Screening crystals that contain antimony by effective electron mass

Using SIESTA with LDA, the effective electron mass is calculated for one candidate at a time, to find which of 12 crystals that contain antimony has a value of 0.141 mₑ, within 0.020 mₑ. Before these calculations, the crystal structures were relaxed with r2SCAN, which is another method. The minimum direct gap of each candidate is already known from earlier calculations and is listed in the table below.

```
candidate    structure  minimum direct gap (eV)
K3SbS4           I-43m                     2.17
Al2SbAs           Pmm2                     0.91
CsRbAgSbCl6      F-43m                     2.26
Al4Ga2Sb5As         Cm                     0.42
Li3SbO4          P-43n                     2.39
Sr2Ca2BiSbO       I4mm                     0.96
Al4SbAs2P          R3m                     0.70
Na3SbO4          P-43n                     2.32
Li3SbS4          I-43m                     1.69
K3SbCl6          Fm-3m                     3.21
K3SbO4           P-43n                     2.69
Al5SbAs4          Imm2                     0.90
```

Among crystals that contain antimony, a larger minimum direct gap has mostly been found together with a larger effective electron mass in earlier results, so this helped decide which candidate to try next.

1. The first calculation is for Li3SbO4 and gives 0.502 mₑ.
2. The value is too high. The next choice is therefore Al2SbAs, which has a smaller minimum direct gap of 0.91 eV, and its result is 0.144 mₑ.

With this value inside the tolerance, this crystal is the one that was looked for.